This search determines the share of O replaced by N that brings the density of states near the Fermi level of SnO (P4/nmm) to 0.092 states/eV per atom, within 0.007 states/eV per atom. Calculations use LDA and are performed in GPAW. Atomic positions and cell parameters were taken from a preceding r2SCAN+D3(BJ) relaxation. Runs are available only at the following settings: 0, 5, 12.5 and 25 %.

The first run is made at 12.5 % and gives 0.116 states/eV per atom. Result too high. To establish the direction, the next run is at 5 %: 0.089 states/eV per atom. This value lies within the tolerance around the target of 0.092 states/eV per atom, so the search stops here.